For 11 crystals of three elements, the formation energy is calculated with r2SCAN in the unnamed plane-wave code, candidate by candidate, until one reaches −3.92 eV/atom within 0.10 eV/atom.

Each candidate's mean atomic mass is available in advance and appears in the table below.

| candidate | mean atomic mass (u) |
|---|---|
| Sr2AlO4 (I4/mmm) | 38 |
| Al2HgTe4 (P-42m) | 109 |
| YScO3 (Pnma) | 36 |
| Si3SnO8 (P2) | 28 |
| Cd5PbS6 (C2/m) | 80 |
| Hf2AlN (P6_3/mmc) | 99 |
| Hg3PbS4 (P-43m) | 117 |
| Al2AsP (F-43m) | 40 |
| ZrHfO4 (C2/m) | 56 |
| NbAl2Co (I-4m2) | 51 |
| TiMo2N3 (P6_3/mmc) | 47 |

The choice of candidate follows a trend from earlier results for crystals of three elements: where the mean atomic mass is higher, the formation energy is mostly higher as well.

The search starts with Hg3PbS4, which gives −0.26 eV/atom. The result lies above the target. Next is YScO3, whose mean atomic mass of 36 u is lower, and the calculation gives −3.87 eV/atom. This crystal meets the target of −3.92 eV/atom, found after two runs.